We are looking for a volume per atom of 17.2 Å³, within 0.8 Å³, among 14 crystals of space group Pm-3m. The volume per atom is calculated for one crystal at a time, with PBE in VASP. We already know the mean atomic mass of every candidate, as listed below.

| candidate | mean atomic mass (u) |
|---|---|
| GaAl3As4 | 56 |
| LuNb3Si3 | 77 |
| HgS6 | 56 |
| TaH4 | 37 |
| CaYS6 | 40 |
| Be6Ge | 18 |
| Pr4O | 116 |
| ScRh3Si | 76 |
| Ta4Ag | 166 |
| Ge3Sn2 | 91 |
| Be3CdTe4 | 81 |
| Sr2Tl3 | 158 |
| HoS4 | 59 |
| Ta4Cu | 157 |

For crystals of space group Pm-3m, earlier results show the mean atomic mass and the volume per atom mostly rising together, so a higher mean atomic mass suggests a larger volume per atom. That guides our choice. As a first try we take GaAl3As4. The calculated volume per atom is 18.9 Å³. Too high a result points to a lower mean atomic mass, and CaYS6, at 40 u, is calculated next, yielding 21.2 Å³. The result for CaYS6 moved away from the target, against the rule of thumb. So the mean atomic mass is not all that counts here. Since the result exceeds the target, the next candidate has a lower mean atomic mass. This is Be6Ge (18 u), which gives 16.7 Å³. This crystal fits the target, and the search is done.